The target is a volume per atom of 19.273 Å³ for TaMoSe2S2 (P3m1), within 0.080 Å³. We calculate with PBE+D3(BJ) in GPAW 26.7.0 to locate the biaxial strain in the (0001) plane that gives it. Runs are available at -1.5, 0, +1.5 and +3 % and at no other setting.

Our first run uses −1.5 % and returns 18.761 Å³. With the value too low, the study turns to the side that the physics favours, because stretching a crystal usually gives it more volume. It runs 0 % and obtains 19.261 Å³. That meets the target of 19.273 Å³ within the tolerance, and the search stops after two runs.